Task: find the biaxial strain in the (001) plane at which the mean nearest-neighbour distance of In4As3P (P-43m) reached 2.639 Å, within 0.001 Å. Calculations were run with PBE in VASP. Runs were possible only at 0, +0.8, +1.6 and +2.4 %.

The first run, at 0 %, gave 2.633 Å.

So far the result was too low. It is known that stretching a crystal usually moves its atoms apart. On that basis +0.8 % was chosen next. It gave 2.639 Å. The result lay within the tolerance, so the search stopped there.